**Finding the pressure that gives ZnCdTe2 (R3m) a target maximum zone-centre phonon frequency without LO shift**

The aim of this search is to find the pressure at which the maximum zone-centre phonon frequency without LO shift of ZnCdTe2 (R3m) reaches 178.65 cm⁻¹, within 0.70 cm⁻¹. Each run is a PBE calculation in SIESTA. No run can be made at settings other than 0, 0.5, 1 and 2 GPa.

The search starts at 0 GPa, where the result is 162.93 cm⁻¹.

The first run used the setting at one end of the available range, and its result was too low. Only settings on one side of it remain, so the next run uses 1 GPa, which gives 178.53 cm⁻¹. This value matches 178.65 cm⁻¹ within the tolerance, which ends the search.